**Crystals of three elements with a specified density**

Which of the 14 crystals of three elements has a density of 6.4 g/cm³, to within 0.3 g/cm³? Calculations with PBEsol in VASP answer this, taking one candidate at a time. The following table gives the known mean atomic mass of all candidates.

| candidate | mean atomic mass (u) |
|---|---|
| WTeO6 (P4mm) | 50.9 |
| Si3Ge3N8 (P31c) | 29.6 |
| ZnSiS3 (Cc) | 37.9 |
| LuTaO4 (Pmn2_1) | 70.0 |
| SrCrO3 (cubic perovskite) | 37.5 |
| PbTiO3 (I4/mcm) | 60.6 |
| InBi3N4 (Pmmm) | 99.7 |
| VAlO3 (R-3) | 25.2 |
| YSc5N6 (P4/mmm) | 33.1 |
| BiVO4 (I4_1/amd) | 54.0 |
| FeNi2W7 (Amm2) | 146.0 |
| LuTiRu2 (Heusler) | 106.2 |
| SiSn5N8 (Pm) | 52.4 |
| GdBrO (P4/nmm) | 84.4 |

In earlier results for crystals of three elements, the density mostly rises with the mean atomic mass: a higher mean atomic mass goes with a higher density. The candidates are chosen accordingly.

1. Run 1: InBi3N4, 10.6 g/cm³.
2. The result exceeds the target. The next candidate has a lower mean atomic mass: PbTiO3 (60.6 u), giving 8.4 g/cm³.
3. Too high. Next: ZnSiS3, with a lower mean atomic mass (37.9 u). Result: 3.1 g/cm³.
4. From a straight line through the two latest results, the mean atomic mass sought is about 52.0 u, so SiSn5N8, whose mean atomic mass of 52.4 u is nearest among those remaining, is calculated next. It gives 5.7 g/cm³.
5. A linear estimate gives about 56.3 u for the mean atomic mass required. Among the candidates not yet calculated, BiVO4 is closest at 54.0 u. Its result is 6.3 g/cm³.

The tolerance is met, and this crystal is the one looked for. The search took five runs.